**Reaching a set mean nearest-neighbour distance in Bi2SeO2 (I4/mmm) by changing the shear strain between [001] and [100]**

For Bi2SeO2 (I4/mmm), which shear strain between [001] and [100] brings the mean nearest-neighbour distance to 2.464 Å, within 0.001 Å? We calculate it with LDA, using the unnamed plane-wave code. Any run has to use one of 0, +0.75, +1.5 and +2.25 %. Settings in between are not available.

The first calculation is at 0 %, and it gives 2.483 Å. The first run used an end of the available range and gave a value above the target. Only settings on one side remain, so +0.75 % is run next. It gives 2.477 Å. A straight line through the last two runs reaches the target at about +2.37 %. The nearest available setting is +2.25 %, and it gives 2.464 Å. This is close enough to 2.464 Å, within the tolerance. The search ends after three runs.